Search over biaxial strain in the (100) plane for GaInSbAs (Pmm2). Target volume per atom: 30.43 Å³ ± 0.05 Å³. Method PBE, program CP2K. The grid of settings is fixed at -0.8, 0, +0.8 and +1.6 %, so every run has to use one of these.

Run 1: +1.6 %, result 30.82 Å³. As stretching a crystal usually gives it more volume, a value that is too high calls for a step toward +0.8 %. That run gives 30.46 Å³. The target is met within tolerance after two runs. No further runs.